# Identification of a crystal with a specified reflectance at 589 nm among crystals of three elements

The reflectance at 589 nm of 11 crystals of three elements is computed candidate by candidate at the PBEsol level in VASP until a value of 52 % within 2 % is obtained. Values of the band gap from earlier calculations are given below for all candidates.

```
candidate                   band gap (eV)
SiSn6O8 (F-43m)                       1.3
PbZrO3 (cubic perovskite)             2.3
Mn4Al5Co (P4/mmm)                     0.0
TlCuS2 (P-4m2)                        0.0
TiSnF6 (Fm-3m)                        2.5
CdCN2 (R-3m)                          2.3
AlCuS2 (P6_3/mmc)                     1.3
NaHS (Pmc2_1)                         3.0
Ca3SiO (Pm-3m)                        0.0
TiPbSe3 (cubic perovskite)            0.0
Zr3HfO8 (I-42m)                       4.1
```

The choice of candidates is guided by earlier results for crystals of three elements, in which those with a larger band gap mostly show a lower reflectance at 589 nm.

TiSnF6 is calculated first and gives 8 %.

As the result is too low, Mn4Al5Co is calculated next, its band gap of 0.0 eV being smaller. It yields 51 %.

The target of 52 % is thus met by this crystal, and no further candidates were examined.